One at a time, 11 films that contain silicon are calculated with PBEsol in the unnamed code until one shows a density of states near the Fermi level of 0.72 states/eV per atom, within 0.02 states/eV per atom.

Listed below is the mean nearest-neighbour distance of each candidate, taken from earlier calculations.

| candidate | crystal structure | film | mean nearest-neighbour distance (Å) |
|---|---|---|---|
| NiPt3Si4(010) | P2_1/m | 7.1 Å | 2.31 |
| VW2Si6(010) | C2/m | 9.0 Å | 2.52 |
| NiPdSi(010) | Amm2 | 11.2 Å | 2.32 |
| Co2Pd4Si3(010) | Amm2 | 10.3 Å | 2.33 |
| Ni3Si(311) | Cu3Au type | 5.2 Å | 2.31 |
| WMoSi2C4(11-20) | P3m1 | 6.2 Å | 1.87 |
| Hf2SiGe3(100) | – | 8 Å, Si at the surface | 2.60 |
| W3Si4Ge2(010) | C2/m | 6.9 Å | 2.53 |
| CoSi2(111) | fluorite | 12.3 Å | 2.28 |
| ZrTiSi2Ge2(100) | C2 | 6.6 Å | 2.60 |
| Si3Ge3Sn2C2(11-20) | R3m | 7.5 Å | 2.14 |

The choice is guided by earlier results for films that contain silicon: in these, a larger mean nearest-neighbour distance mostly comes with a higher density of states near the Fermi level. Calculated first, CoSi2(111) gives 0.52 states/eV per atom. Too low a result calls for a larger mean nearest-neighbour distance, and VW2Si6(010), with 2.52 Å, gives 0.65 states/eV per atom. Since the result is too low, the next candidate has a larger mean nearest-neighbour distance. This is Hf2SiGe3(100), at 2.60 Å, and it gives 0.72 states/eV per atom. The crystal thus meets the target within the tolerance, and the search ended.